Calculations with PET-OMat-S in UPET determine the biaxial strain in the (010) plane at which the strain normal to the plane of Ag5PS4Cl2 (Amm2) comes to 1.753 %, within 0.100 %. Calculations are available only at -1.6, -0.8, +0.8 and +1.6 %.

At +1.6 %, the first result is −1.224 %. So far the value is too low, and a crystal that is stretched in a plane usually gets thinner across it. This points to +0.8 %, which gives −0.621 %. A straight line through the last two runs reaches the target at about −2.35 %. The nearest available setting, −1.6 %, gives 1.705 %. This meets the target within the tolerance, and no further runs are needed.